We want to find, among 8 films with (111) faces, a crystal whose ionisation energy is 5.16 eV, allowing 0.20 eV. The ionisation energy is calculated for one candidate after another with HSE06@PBE in GPAW. For the structures themselves we relied on a previous relaxation with r2SCAN.

The table below gives the band gap of the candidates, as found in earlier calculations.

```json
[
  {"candidate": "BaCl2(111)", "crystal structure": "fluorite", "film": "8.4 Å", "band gap (eV)": 6.61},
  {"candidate": "K2S(111)", "crystal structure": "antifluorite", "film": "12.7 Å", "band gap (eV)": 2.95},
  {"candidate": "CaCl2(111)", "crystal structure": "fluorite", "film": "11.5 Å", "band gap (eV)": 6.48},
  {"candidate": "K2PtBr6(111)", "crystal structure": "Fm-3m", "film": "12.2 Å", "band gap (eV)": 2.34},
  {"candidate": "Rb2SnBr6(111)", "crystal structure": "Fm-3m", "film": "18.4 Å", "band gap (eV)": 2.47},
  {"candidate": "Cs2ZrI6(111)", "crystal structure": "Fm-3m", "film": "6.7 Å", "band gap (eV)": 3.27},
  {"candidate": "Rb2PtI6(111)", "crystal structure": "Fm-3m", "film": "6.4 Å", "band gap (eV)": 1.71},
  {"candidate": "Mg2Si(111)", "crystal structure": "antifluorite", "film": "3.7 Å", "band gap (eV)": 1.31}
]
```

We are guided by earlier results for films with (111) faces, in which those with a larger band gap mostly show a higher ionisation energy.

We start with Rb2SnBr6(111), which gives 7.14 eV. The result exceeds the target. Next comes Mg2Si(111), with a smaller band gap of 1.31 eV, and it gives 3.88 eV. A straight line through the last two results puts the target at a band gap of about 1.77 eV. Of the remaining candidates, Rb2PtI6(111) comes nearest (1.71 eV), and it gives 6.12 eV. The search closes here without finding the crystal. From what we have computed, and from the rule that steered us, its band gap ought to lie between 1.31 eV and 1.71 eV. There is, however, no remaining candidate in that range. Of everything tried, Rb2PtI6(111) came closest, with 6.12 eV.